# Screening films that contain lead by ionisation energy

There are 8 films that contain lead to choose from, and the goal is an ionisation energy of 5.5 eV within 0.1 eV. Candidates are calculated in turn with HSE03 in VASP 6.6.1. Before these calculations, the structures had been relaxed with PBEsol.

For each candidate, the band gap from earlier calculations is as follows.

```
candidate          crystal structure    film  band gap (eV)
Pb4SeS3(11-20)                  R-3m   8.4 Å            1.7
Cd2SnPb2S5(11-20)                R3m   8.0 Å            1.8
CdPbSeS(11-20)                   R3m   6.1 Å            2.6
Pb2TeS(110)                   P4/mmm   9.4 Å            0.5
PbTe(001)                  rock salt   9.6 Å            1.1
PbSe(001)                  rock salt  15.3 Å            1.0
Pb3SeS2(10-10)                 P-3m1  11.0 Å            1.2
Pb5TeSe2S2(11-20)               R-3m   4.3 Å            1.9
```

In earlier results for films that contain lead, the band gap and the ionisation energy mostly rise together. A larger band gap therefore points to a higher ionisation energy, and that guides the choice.

Starting with Pb2TeS(110), the calculated ionisation energy is 4.4 eV. To bring the value up, the next candidate has a larger band gap: CdPbSeS(11-20) (2.6 eV). The result is 5.5 eV. This is close enough to 5.5 eV, and the search ends here after two runs.